The question addressed here is at which pressure the maximum zone-centre phonon frequency without LO shift of MgSc2GeO6 (P2_1/c) reaches 744.05 cm⁻¹, within 3.00 cm⁻¹, and it is answered by PBEsol calculations in the unnamed code. Calculations are available only at 0, 5, 10 and 15 GPa, so the answer can be given only in terms of these settings.

The first setting tried is 10 GPa, which gives 727.49 cm⁻¹. This value is below the target, and to find out which way to proceed a second run is made at 5 GPa, which gives 709.65 cm⁻¹. The last two runs, joined by a straight line, suggest that the target lies at about 14.6 GPa. The next run therefore uses 15 GPa, the nearest setting available, and gives 744.44 cm⁻¹. Since this agrees with the target of 744.05 cm⁻¹ within the tolerance, no further runs are needed.